At what pressure does the density of GeSnO2 (Cmc2_1) reach 5.83 g/cm³, within 0.03 g/cm³? We answer this with rev-vdW-DF2 calculations in VASP. The calculations can be done at 0, 1, 2 and 4 GPa. No other settings are available.

Our first setting is 0 GPa. It gives 5.62 g/cm³. The last value was too low. Since pressure raises the density, the right move is toward 2 GPa. The result there is 5.98 g/cm³. A straight line through the last two runs reaches the target at about 1.2 GPa. The nearest available setting is 1 GPa. It gives 5.81 g/cm³. That falls within the tolerance. We are done after three runs.